Finding the number of layers at which HfSeS (P3m1) reaches a chosen band gap

The aim here is to find the number of layers at which the band gap of HfSeS (P3m1) reaches 0.606 eV, within 0.007 eV. This is done with calculations using PBE+D3(BJ) in VASP. Calculations can only be carried out at the following settings: 1, 2, 3 and 4 layers.

The value at 4 layers, the first setting tried, is 0.586 eV. Since the first result was too low and it came from the setting at the very end of the range, the search had to move in the only direction left. This led to 3 layers, which gave 0.605 eV. This value is within the tolerance, so 3 layers is the answer, with 0.605 eV. In total, two runs were needed.